### Search over biaxial strain in the (010) plane for a target in-plane stress of AlGaAsP (Pmm2)

Calculations with r2SCAN+rVV10, performed in the unnamed plane-wave code, were used to establish at which biaxial strain in the (010) plane the in-plane stress of AlGaAsP (Pmm2) came to -4.208 GPa within a tolerance of 0.400 GPa. The calculations were restricted to -2.4, -1.2, +1.2 and +2.4 %, and no other settings were available.

The first run, at +2.4 %, gave 4.089 GPa. The current value was too high, and because more stretching needs more tensile stress, the search turned to the side this implied. At -1.2 % the result was -2.204 GPa. A linear estimate put the target at approximately -2.3 %. The closest setting that could be used was -2.4 %, where the result was -4.484 GPa. With -4.484 GPa at -2.4 %, the target of -4.208 GPa was met. In total, three runs were made.